Target: a volume per atom of 25.6 Å³ for Ga2SbAs (P-4m2), within 0.1 Å³, to be reached by adjusting the biaxial strain in the (001) plane. Runs use LDA in CP2K 2026.2. Runs are possible only at -2.4, -1.2, 0, +1.2 and +2.4 %.

At +1.2 % the result is 25.3 Å³.

Next run: +2.4 %, chosen because the value is too low and stretching a crystal usually gives it more volume. It gives 25.6 Å³. Target reached within the tolerance after two runs, so no further runs are needed.